Among 9 crystals of two elements, we seek one whose volume per atom is 8.5 Å³ within 0.7 Å³, calculating candidates one by one with BLYP+D4 in VASP 6.6.1.

The candidates, together with their mean atomic mass, already known, are set out below.

| candidate | mean atomic mass (u) |
|---|---|
| CaO (rock salt) | 28.04 |
| SnO2 (fluorite) | 50.24 |
| ZnSe (zinc blende) | 72.18 |
| CdS (zinc blende) | 72.23 |
| HgTe (rock salt) | 164.09 |
| BN (P6_3/mmc) | 12.41 |
| ScF3 (ReO3 type) | 25.49 |
| TiC (rock salt) | 29.94 |
| TiB2 (P6/mmm) | 23.16 |

Which candidate to try is decided with reference to crystals of two elements, for which earlier work shows that a higher mean atomic mass is mostly accompanied by a larger volume per atom.

The calculation for HgTe, the first candidate, yields 28.8 Å³. The value lies above the target, and TiC, whose mean atomic mass of 29.94 u is lower, is tried next. The result is 10.1 Å³. A linear estimate places the target at a mean atomic mass of about 18.46 u, and the remaining candidate nearest to it is TiB2, whose mean atomic mass is 23.16 u. Its result is 8.3 Å³. This crystal therefore meets the requirement, and the search is complete.